Among 9 crystals of space group P-4m2, one is sought whose Young's modulus equals 66.03 GPa within 4.00 GPa. Each candidate is calculated in turn with SevenNet-l3i5 in SevenNet 0.13.0.

The following table summarizes the mean nearest-neighbour distance of the candidates, as obtained in earlier calculations.

```json
[
  {"candidate": "GeSnC14", "mean nearest-neighbour distance (Å)": 1.6700},
  {"candidate": "Al3GaSb2P2", "mean nearest-neighbour distance (Å)": 2.4942},
  {"candidate": "Rb3K3Au2O2", "mean nearest-neighbour distance (Å)": 2.9438},
  {"candidate": "In3AuP2Te2", "mean nearest-neighbour distance (Å)": 2.6659},
  {"candidate": "La2MnCoGe2", "mean nearest-neighbour distance (Å)": 2.6656},
  {"candidate": "In2AsP", "mean nearest-neighbour distance (Å)": 2.6166},
  {"candidate": "Nb4Ni3P8", "mean nearest-neighbour distance (Å)": 2.3518},
  {"candidate": "GaAlP2", "mean nearest-neighbour distance (Å)": 2.3772},
  {"candidate": "ZnCdO2", "mean nearest-neighbour distance (Å)": 2.0714}
]
```

Earlier results for crystals of space group P-4m2 show that those with a larger mean nearest-neighbour distance mostly have a lower Young's modulus. This guides the choice of candidates.

The first candidate is GeSnC14, whose Young's modulus comes out as 426.14 GPa.

The value exceeds the target. The next choice is In3AuP2Te2, which has a larger mean nearest-neighbour distance of 2.6659 Å, and the calculation gives 40.30 GPa.

From the last two results, a linear estimate puts the target at a mean nearest-neighbour distance of about 2.5995 Å. The best match among the remaining candidates is In2AsP, with 2.6166 Å. It gives 68.01 GPa.

This is close enough to the target of 66.03 GPa, and the search among the crystals ends here.